## Screening films that contain magnesium for ionisation energy

The target is an ionisation energy of 6.8 eV, within 0.1 eV, among 10 films that contain magnesium. Each candidate is calculated in turn with HSE06, using VASP 6.6.1. All structures were first relaxed with PBEsol.

Each candidate's band gap, taken from earlier calculations, is shown in the following table.

```
candidate,crystal structure,film,band gap (eV)
Mg2SnS3(010),Immm,11.0 Å,2.337
Mg6SiSn2(001),Immm,21.0 Å,0.472
Mg4TeSe3(010),Cm,10.7 Å,3.351
Mg5TeS4(100),I-4m2,8.3 Å,2.750
Mg2ZnCdO4(11-20),P3m1,8.3 Å,3.063
MgSnN2(11-20),P3m1,6.8 Å,1.412
Mg4SiGe(11-20),R-3m,4.5 Å,0.900
Mg2ZnO3(10-10),P-3m1,7.8 Å,1.169
MgZn2S3(11-20),P3m1,5.8 Å,3.761
MgH2(100),rutile,20.1 Å,4.332
```

Earlier results for films that contain magnesium show that those with a larger band gap mostly have a higher ionisation energy. This guides the choice among the candidates.

1. The first candidate is Mg4TeSe3(010), with an ionisation energy of 6.5 eV.
2. The value is below the target. A candidate with a larger band gap, MgZn2S3(11-20) at 3.761 eV, gives 6.7 eV.

The answer is MgZn2S3(11-20), whose result of 6.7 eV meets the target after two runs.